Finding the number of layers that gives AuBr (P4_2/ncm) the wanted electron affinity

The question is at which number of layers the electron affinity of AuBr (P4_2/ncm) comes to 3.738 eV, within 0.020 eV. It is settled by PBE+D3(BJ) calculations run in VASP. Calculations are available at 1, 2, 3 and 5 layers and at no other settings.

Run one is at 1 layer and gives 3.396 eV. Result too low at the extreme setting used first. Only one side is left to try, starting with 2 layers: 3.618 eV.

Not far enough yet. The next run, further along at 3 layers, gives 3.692 eV. The last change moved toward the target without reaching it, so 5 layers is next and gives 3.740 eV. The search ends with this run, as the result lies within the tolerance.